Search among crystals that contain silver for a target maximum zone-centre phonon frequency without LO shift

Search over 11 crystals that contain silver for a maximum zone-centre phonon frequency without LO shift of 192.43 cm⁻¹, to within 20.00 cm⁻¹. Calculations: r2SCAN in the unnamed plane-wave code, one crystal at a time. The candidates and their mean nearest-neighbour distances, known from earlier runs:

| candidate | structure | mean nearest-neighbour distance (Å) |
|---|---|---|
| Cu2AgSn | P-6m2 | 2.5399 |
| GaCuAg | P3m1 | 2.6128 |
| CuAg | WC type | 2.7129 |
| ZrZnAgC2 | I-4m2 | 2.1218 |
| Cs2YAgF6 | Fm-3m | 2.4135 |
| AgPt2Ru | P3m1 | 2.7053 |
| AgPN2 | I-42d | 1.8309 |
| TiGa2Ag | P-6m2 | 2.7678 |
| Ag2SeBr6 | Fm-3m | 2.7714 |
| AgMo3 | P4/mmm | 2.7151 |
| Al2CoAg | P4/mmm | 2.5470 |

Guide for the search: among crystals that contain silver, the mean nearest-neighbour distance and the maximum zone-centre phonon frequency without LO shift have mostly moved in opposite directions in earlier results, a larger mean nearest-neighbour distance going with a lower maximum zone-centre phonon frequency without LO shift.

Started with ZrZnAgC2. Its maximum zone-centre phonon frequency without LO shift comes out at 625.04 cm⁻¹. Since the last result is too high, tried GaCuAg (a larger mean nearest-neighbour distance, 2.6128 Å) and got 203.37 cm⁻¹. Match found: this is the crystal that was looked for. Search closed.